**Controlling the volume per atom of InP (zinc blende) through the share of P replaced by As**

The question is at which share of P replaced by As the volume per atom of InP (zinc blende) reaches 27.162 Å³, within 0.200 Å³. Calculations with PBE in VASP 6.6.1 provide the answer. Calculations are available only at 0, 25, 50, 75 and 100 %, so the search is confined to these settings.

A first run at 50 % produces 28.031 Å³. The value is too high, but the direction of the required change is not yet known. A calculation at 0 % gives 26.445 Å³.

A linear estimate based on the two most recent runs places the target near 23 %, so the next calculation is made at 25 %, the closest available setting. It yields 27.194 Å³. This is close enough to the target of 27.162 Å³, and the search ended after three runs.